Tuning the density of states near the Fermi level of TaN (WC type) by thickness of a film with (11-20) faces

At which thickness of a film with (11-20) faces does the density of states near the Fermi level of TaN (WC type) come to 0.53 states/eV per atom, within 0.01 states/eV per atom? I used PW91 calculations in VASP to find out. All calculations start from structures that I relaxed earlier with PBEsol. The answer has to come from runs at 5.9, 7.3, 8.8 and 10.2 Å, as I cannot run at any other setting.

The first run, at 10.2 Å, gives 0.42 states/eV per atom.

My first run used a setting at one end of the range, and its value came out too low. That leaves only the settings on one side, so I ran 7.3 Å next. It gives 0.53 states/eV per atom.

The run at 7.3 Å gives 0.53 states/eV per atom and meets the target of 0.53 states/eV per atom, after two runs.